The search covers 16 crystals with the Heusler structure, with the goal of a Young's modulus of 104 GPa to within 9 GPa. Candidates are calculated one by one with PBE as implemented in CP2K. Earlier calculations give the mean nearest-neighbour distance of each candidate, as listed in the following table.

\begin{tabular}{lr}
\hline
candidate & mean nearest-neighbour distance (Å) \\
\hline
AlNi2W & 2.5584 \\
FeRu2Sn & 2.7142 \\
LiIn2Ru & 2.8386 \\
LiIn2Ir & 2.8394 \\
MnRh2Sn & 2.7470 \\
AlRu2Mo & 2.6470 \\
NbAlRu2 & 2.6771 \\
Ti2PtMo & 2.7227 \\
Hf2NiRu & 2.7856 \\
NbWMo2 & 2.7728 \\
AlNi2Mo & 2.5593 \\
NbAlFe2 & 2.5647 \\
LuYCu2 & 2.9837 \\
TiNbRu2 & 2.7172 \\
Al2CoCu & 2.5261 \\
LiIn2Pd & 2.8873 \\
\hline
\end{tabular}

Earlier results for crystals with the Heusler structure indicate that the mean nearest-neighbour distance and the Young's modulus mostly move in opposite directions. Candidates with a larger mean nearest-neighbour distance are therefore expected to have a lower Young's modulus.

Starting with NbWMo2, the search obtains a Young's modulus of 292 GPa.

Because the last result is too high, the search moves to a crystal with a larger mean nearest-neighbour distance, namely LuYCu2 (2.9837 Å). The result is 94 GPa.

The value falls short of the target. The next choice is LiIn2Pd, which has a smaller mean nearest-neighbour distance of 2.8873 Å, and the calculation gives 65 GPa.

With LiIn2Pd, the result moves away from the target rather than toward it. The mean nearest-neighbour distance is evidently not all that counts, and further candidates are needed. Since the result is below the target, a crystal with a smaller mean nearest-neighbour distance is chosen next. This is LiIn2Ru, whose mean nearest-neighbour distance is 2.8386 Å, and its result is 102 GPa.

That result is within the tolerance, so this is the crystal that was sought.